## Search over pressure for a chosen effective hole mass of AlH3 (R-3c)

At which pressure does the effective hole mass of AlH3 (R-3c) come to 0.583 mₑ, within 0.020 mₑ? The search answers this with WC calculations in FLEUR. The crystal structures had been relaxed with PBEsol before these calculations. Calculations are available only at 0, 5, 10, 15 and 20 GPa.

At 15 GPa, the first run gives 0.642 mₑ. This is above the target. A second point is needed to see the trend. At 5 GPa the value is 0.905 mₑ. The direction was wrong. The next setting is 20 GPa, on the opposite side. It yields 0.595 mₑ. This is within the tolerance. The search ends here.

All runs are collected in the following table. They appear in the order in which they were carried out.

| pressure (GPa) | hole mass (mₑ) |
|---|---|
| 15 | 0.642 |
| 5 | 0.905 |
| 20 | 0.595 |